This section follows a search among 12 crystals that contain selenium for an effective electron mass of 0.20 mₑ, within 0.02 mₑ, in which the candidates are calculated one at a time with r2SCAN in GPAW. The geometries on which these values rest were obtained earlier by relaxation with rev-vdW-DF2.

For each of the candidates, the minimum direct gap has been determined in previous calculations. The values are as follows.

```
candidate,structure,minimum direct gap (eV)
Ge2BiSbSe5,P3m1,0.4
Ge2SeS,Pmn2_1,1.3
Ge2SeS,P2_1/m,1.3
Sc2Ge2Se5,P-3m1,1.0
Pb4Te2SeS,Pm,0.7
MoTeSe,Pm,0.9
Pb4TeSe3,P4mm,0.5
SnSe,Cmcm,0.5
SeBr,Aea2,1.5
WSe2,P6_3/mmc,1.6
Ge8Te2Se5S,Pm,0.8
CrMoSe4,P-6m2,0.6
```

In earlier results for crystals that contain selenium, the minimum direct gap and the effective electron mass have mostly risen together, so that a larger minimum direct gap points to a larger effective electron mass. This serves as a guide for the search.

The first candidate is Ge2SeS (P2_1/m), whose effective electron mass comes out as 0.26 mₑ. This is too high, so a crystal with a smaller minimum direct gap comes next: MoTeSe, whose minimum direct gap is 0.9 eV. It gives 0.67 mₑ. That MoTeSe moves the result away from the target runs against the rule of thumb and indicates that more than the minimum direct gap is involved. The search continues from here. To bring the result down, a crystal with a smaller minimum direct gap is chosen, namely Ge2BiSbSe5 at 0.4 eV, and it yields 0.17 mₑ. The value is below the target, and the next candidate is therefore SnSe, whose minimum direct gap of 0.5 eV is larger. Its result is 0.20 mₑ. The value lies within the tolerance, so this is the crystal the search was meant to find.